The question was at which biaxial strain in the (001) plane the density of Sr3ZrHf2O9 (P4/mmm) would come to 7.087 g/cm³, with a tolerance of 0.030 g/cm³. Calculations with PET-MAD-S 1.6 in UPET were used to answer it. Runs could be carried out only at -3, -1.5, 0, +1.5 and +3 %.

The search began with a run at 0 % and a result of 6.744 g/cm³. The next setting followed from physics: stretching a crystal usually lowers its density. As the value was too low, we ran -3 %, which gave 7.072 g/cm³. This met the requirement, and no further runs were made.